Calculations with PBEsol in Quantum ESPRESSO 7.5 are used to find the thickness of a film with (11-20) faces that brings the mean nearest-neighbour distance of ZnTe (wurtzite) to 2.5954 Å, within 0.0007 Å. Calculations can be done at 6.4, 8.6, 10.7 and 12.8 Å and at no other setting.

The first run, at 8.6 Å, gives 2.5824 Å.

This is too low, and one run does not show which way to go, so a second run is made at 10.7 Å. It gives 2.5912 Å.

Since the last step fell short, the next run goes further, to 12.8 Å, and gives 2.5950 Å.

With this value the target of 2.5954 Å is met, and no further run is needed.